To find at which biaxial strain in the (010) plane the mean nearest-neighbour distance of Al4GaInN6 (Cm) comes to 1.9067 Å, within 0.0010 Å, we ran calculations with PBE in VASP. Only the settings -3, -2, -1 and 0 % can be used for the calculations.

The first run, at 0 %, gives 1.9225 Å.

With the result too high, the choice of the next setting follows from the fact that stretching a crystal usually moves its atoms apart. Running -2 % gives 1.9064 Å.

That is within the accepted range of the target, so the search finishes here.

Interpolation between the runs puts the exact value of 1.9067 Å at about -1.96 %.